Looking through crystals that contain cadmium for the formation energy we are after

The search runs over 11 crystals that contain cadmium. The target formation energy is -0.5184 eV/atom, within 0.0600 eV/atom. One candidate at a time gets a PBE calculation in Quantum ESPRESSO 7.5.

The mean atomic mass is available for all candidates. Here are the values:

| candidate | structure | mean atomic mass (u) |
|---|---|---|
| RbKCd2F6 | Fm-3m | 46 |
| Cd6HgTe7 | R3m | 126 |
| ZnCdPb4O6 | Cm | 92 |
| Zn4CdTe2S3 | R3m | 73 |
| Na2CdAu4S4 | Ibam | 98 |
| CdO | rock salt | 64 |
| Cd4HgS5 | I-4m2 | 81 |
| Lu2CdS4 | spinel | 84 |
| Cd4Te2SeS | C2/m | 102 |
| HfCd2GeO6 | R3 | 57 |
| In2CdTe4 | I-4 | 122 |

We can lean on earlier results for crystals that contain cadmium. In those, the formation energy is mostly higher where the mean atomic mass is higher. So we pick candidates with that in mind. We calculate Cd6HgTe7 first and get -0.4078 eV/atom. The value is above the target. Next comes a crystal with a lower mean atomic mass: In2CdTe4, at 122 u. Its result is -0.3794 eV/atom. The result for In2CdTe4 moved away from the target. That goes against the rule of thumb. So the mean atomic mass is not all that matters. Since the value exceeded the target, the next candidate was chosen with a lower mean atomic mass. The calculation for Na2CdAu4S4 (98 u) yielded -0.4979 eV/atom. That is close enough to the target. This crystal is the one, and it took three runs to find.